**Crystals that contain oxygen: screening for a given effective electron mass**

Which of these 14 crystals that contain oxygen has an effective electron mass of 1.1 mₑ, within 0.1 mₑ? I calculated the effective electron mass with PBEsol in VASP, one candidate at a time.

From earlier calculations I have the band gap for every candidate:

| candidate | band gap (eV) |
|---|---|
| Ca3Zr2HfO9 (Cmmm) | 3.403 |
| YInO3 (P3m1) | 1.981 |
| ZnSnO2 (Cm) | 1.219 |
| MgHf2O5 (Cmcm) | 4.841 |
| LaYIn2O6 (P4/mmm) | 1.630 |
| LaSc5Al2O12 (Cm) | 3.863 |
| Sc2TaNbO8 (Immm) | 2.240 |
| HfSiO4 (Fmmm) | 4.349 |
| MgSc2GeO6 (P2_1/c) | 4.385 |
| HfZn4SnO8 (F-43m) | 0.978 |
| ZrTiGe2O6 (Pmm2) | 1.476 |
| Y4Ti3SnO14 (R-3m) | 3.017 |
| AlGaAg2O4 (Pc) | 0.457 |
| Li4ZrO4 (Cmcm) | 4.379 |

Among crystals that contain oxygen, a larger band gap has mostly gone with a larger effective electron mass in earlier results, so I let that guide which candidate to try. I began with LaYIn2O6 and got 0.6 mₑ. To bring the value up I chose Y4Ti3SnO14, with a larger band gap (3.017 eV). It gives 1.5 mₑ. By a straight line through the two latest results, the target lies near a band gap of 2.401 eV. So next is Sc2TaNbO8, at 2.240 eV: 0.9 mₑ. After three runs, the search ends without a match. Going by the results so far and the rule I used to pick candidates, the crystal I am after should have a band gap between 2.240 eV and 3.017 eV, but none of the untried candidates falls in that range. The closest I got was Sc2TaNbO8, at 0.9 mₑ.